To find the biaxial strain in the (010) plane giving Nb3AsP2 (Cm) a density of 6.912 g/cm³ (tolerance 0.010 g/cm³), a series of r2SCAN calculations was carried out in VASP 6.6.1. Results can only be obtained for -1, 0, +1 and +2 %.

The first run, at 0 %, gives 6.984 g/cm³. At this stage the result is too high. It is known that stretching a crystal usually lowers its density, so the search moved to +2 %, which gave 6.827 g/cm³. A linear estimate from the last two runs puts the target at roughly +0.9 %. The closest setting available is +1 %, and it gives 6.905 g/cm³. With 6.905 g/cm³ at +1 %, the target of 6.912 g/cm³ is reached. In total, three runs were made.